Sheets that contain vanadium: selection by work function

This report covers a search among 11 sheets that contain vanadium for a work function of 5.02 eV within 0.04 eV. Each candidate is calculated separately with PBE in VASP. Earlier calculations give the following values of mean nearest-neighbour distance for the candidates.

\begin{tabular}{lr}
\hline
candidate & mean nearest-neighbour distance (Å) \\
\hline
V2WS6 & 2.36 \\
Hf2VS6 & 2.46 \\
VSbTe4 & 2.77 \\
V2ReMoS8 & 2.36 \\
VGe2As & 2.50 \\
VO2 & 1.95 \\
VSnSe3S & 2.48 \\
VSeS & 2.39 \\
VWSe4 & 2.52 \\
V2PdSe2S4 & 2.40 \\
HfVSe3S & 2.51 \\
\hline
\end{tabular}

In earlier results for sheets that contain vanadium, mean nearest-neighbour distances and work functions mostly moved in opposite directions: a larger mean nearest-neighbour distance, a smaller work function. This trend guides the selection here.

First candidate: VO2. Calculated work function: 7.66 eV.

Too high. Moving to a larger mean nearest-neighbour distance, VWSe4 (2.52 Å) is calculated and yields 5.34 eV.

Above target. The next candidate, VSbTe4, has a larger mean nearest-neighbour distance of 2.77 Å and returns 5.04 eV.

This crystal meets the target, and no further candidates need to be checked.